Which pressure brings the volume per atom of Be4I5Br3 (P1) to 28.6 Å³? We accept results within 0.2 Å³. Each run is done with VASP at the r2SCAN+D3(BJ) level. The list of possible settings is fixed: 0, 0.5, 1 and 1.5 GPa. Runs at other settings are not possible.

At 0 GPa, the first calculation gives 32.0 Å³. So far the result is too high. From physics, pressure lowers the volume per atom. The next setting is chosen on the side this points to. 0.5 GPa gives 30.5 Å³. The last two runs suggest, by a straight line, a setting of about 1.13 GPa. The closest we can use is 1 GPa. It gives 29.4 Å³. A straight line through the last two runs reaches the target at about 1.36 GPa. The nearest available setting is 1.5 GPa, which gives 28.6 Å³. That is close enough to 28.6 Å³. We stop after four runs.